## Search among crystals that contain aluminium for a target minimum direct gap

The aim is to identify which of 16 crystals that contain aluminium has a minimum direct gap of 1.592 eV within 0.100 eV. Candidates are calculated one after another with LDA in GPAW 26.7.0.

Earlier calculations provide the volume per atom for each candidate. These values are collected below.

| candidate | structure | volume per atom (Å³) |
|---|---|---|
| Al5InN6 | P-3m1 | 8.8 |
| LuAlGa2S6 | R3 | 18.7 |
| Ga3AlAs4 | Cm | 22.3 |
| Al2InAsP2 | Imm2 | 22.2 |
| Ga3AlAs4 | P-4m2 | 22.3 |
| InAlSb2 | P-4m2 | 30.6 |
| AlCuSeS | R3m | 19.2 |
| ZnAl2O4 | spinel | 9.2 |
| SrAlSiH | P3m1 | 17.9 |
| AlCuTe2 | I-42d | 26.0 |
| Al2BP3 | I-4m2 | 16.9 |
| AlPS4 | P222 | 23.1 |
| AlBiO3 | R-3c | 10.5 |
| Al3InP4 | P-43m | 21.1 |
| ScAlN2 | R-3m | 9.5 |
| GaAlP2 | P-4m2 | 20.1 |

The choice of candidates is guided by earlier results for crystals that contain aluminium, in which a larger volume per atom mostly goes with a smaller minimum direct gap.

A first calculation is made for Al2InAsP2, yielding 1.401 eV.

This result is below the target, so a crystal with a smaller volume per atom is taken next: Al3InP4, whose volume per atom is 21.1 Å³. It gives 1.612 eV.

The search ends here, since this crystal reaches the target of 1.592 eV within the tolerance after two runs.